We want to find the biaxial strain in the (001) plane that brings the volume per atom of MgCdS2 (P-4m2) to 23.116 Å³, with a tolerance of 0.008 Å³, using PBEsol+D3 calculations in GPAW. Only the settings 0, +1, +2 and +3 % are open to calculation, so the search proceeds over this list alone.

Our first run is made at 0 %, and it gives 22.979 Å³. So far the value is too low. Since stretching a crystal usually gives it more volume, the next setting should lie on the side that corrects this, and we therefore try +2 %, which gives 23.118 Å³. The result is within the tolerance of the target, so we stop here, having made two runs. Interpolation between the calculated points puts the setting for exactly 23.116 Å³ at roughly +1.97 %.